The task is to pick out, among 10 crystals that contain tungsten, one with a density of states near the Fermi level of 0.507 states/eV per atom, within 0.020 states/eV per atom. Each candidate is calculated in turn with r2SCAN in the unnamed code. The crystal structures used here had previously been brought to equilibrium with PBEsol.

The following table gives the known mean atomic mass for every candidate.

```
candidate  structure  mean atomic mass (u)
TaV2WC4         C2/m                  64.3
VWO4            Cmmm                  49.8
NbW2Ge6         C222                  99.6
MnW             Cmm2                 119.4
YbHfWO6         P4mm                  70.2
RuW             R-3m                 142.5
ReW3            P2/m                 184.4
TiWSi2Ge2       F222                  72.2
VWO5            Amm2                  45.0
Ta2W2CN3        P3m1                  98.0
```

Among crystals that contain tungsten, the mean atomic mass and the density of states near the Fermi level tend to rise together in earlier results, so a higher mean atomic mass points to a higher density of states near the Fermi level. This helps decide where to look. For Ta2W2CN3, the first crystal tried, the result is 0.237 states/eV per atom. Since the value is below the target, the search moves to a crystal with a higher mean atomic mass, namely MnW (119.4 u), which gives 0.802 states/eV per atom. A straight line through the last two results puts the target at a mean atomic mass of about 108.2 u. Of the crystals left, NbW2Ge6 comes closest with 99.6 u, and it gives 0.311 states/eV per atom. After three runs, the search ends without a match. Judging by the results gathered so far and the rule that steered the search, the crystal we are looking for should have its mean atomic mass somewhere between 99.6 u and 119.4 u, yet none of the candidates still untried falls in that window. The nearest result came from NbW2Ge6, at 0.311 states/eV per atom.